I looked for one of 13 crystals that contain indium with a band gap of 0.54 eV within 0.05 eV, calculating the candidates one by one with LDA in SIESTA.

From earlier calculations, the mean nearest-neighbour distance of each candidate is as follows:

```
candidate   structure  mean nearest-neighbour distance (Å)
GaIn2As3         P3m1                               2.5298
GaIn2As3         Imm2                               2.5026
ScGaIn2N4         R3m                               2.2239
Ga2In3AsP4        R3m                               2.4550
InCo3Au3Sn       Pmm2                               2.4935
AlInSbAs         Pmm2                               2.5691
AlIn3SbP3        Amm2                               2.4815
Ga2In3P5        I-4m2                               2.4480
ScAlIn2O6          R3                               1.9721
InAu2N         P4/mmm                               2.1852
Sc3InN4         Pm-3m                               2.2465
GaInSbAs         P3m1                               2.5990
Sc2InN3        I4/mmm                               2.1971
```

I chose candidates with one trend in mind: in earlier results for crystals that contain indium, those with a larger mean nearest-neighbour distance tend to have a smaller band gap.

I started with GaIn2As3 (P3m1), which came out at 0.00 eV. The value falls short, which calls for a smaller mean nearest-neighbour distance. Ga2In3P5, with 2.4480 Å, gave 0.97 eV. A straight line through the last two results puts the target at a mean nearest-neighbour distance of about 2.4843 Å. Of those left, AlIn3SbP3 comes nearest with 2.4815 Å, and it gave 0.35 eV. Since the result is below the target, I picked Ga2In3AsP4, whose mean nearest-neighbour distance is smaller, at 2.4550 Å. It came out at 0.53 eV. So this is the crystal in question, and the search ended after four runs.